The question here is the strain along [0001] under uniaxial stress at which Ti3SeS2 (P-6m2) attains a mean nearest-neighbour distance of 2.5631 Å, within 0.0004 Å, and it is answered by calculations with GFN1-xTB in tblite. Runs could be performed at -1, -0.5, 0, +0.5 and +1 % and at no other settings.

The search begins at 0 %, which gives 2.5608 Å.
Here the value was too low, and stretching a crystal usually moves its atoms apart. The next setting chosen on that basis was +1 %, giving 2.5655 Å.
A straight line through the last two runs reaches the target at about +0.49 %. The nearest available setting is +0.5 %, which gives 2.5630 Å.
That result is within the tolerance, and no further runs were needed.